The aim is to find the biaxial strain in the (001) plane at which the mean nearest-neighbour distance of Si2GeO6 (C222) reaches 1.6075 Å, within 0.0009 Å. This is determined by a series of rigid-ion Morse calculations in LAMMPS. Within this study, a crystal can be evaluated at -3, -1.5, 0, +1.5 and +3 % only.

The search begins at 0 %, where the result is 1.6151 Å.
The result up to this point is too high. Given that stretching a crystal usually moves its atoms apart, the setting -3 % is examined next. It gives 1.6071 Å.
This agrees with the target of 1.6075 Å within the tolerance, and the search ends after two runs.